The aim is the biaxial strain in the (100) plane at which Co4B3 (C2/c) has a mean nearest-neighbour distance of 1.999 Å (tolerance 0.003 Å). Runs were done with MACE-MPA-0 in MACE. There are no runs outside -1.5, 0, +1.5 and +3 %, so intermediate settings cannot be checked.

First run, at 0 %: 1.964 Å.
Current result: too low. Stretching a crystal usually moves its atoms apart, so the correction points one way, and +1.5 % is the next run. It gives 1.985 Å.
The last two runs, joined by a straight line, reach the target at roughly +2.5 %. At +3 %, the nearest possible setting, the result is 2.000 Å.
That is within the tolerance of the target, so the search stops here after three runs.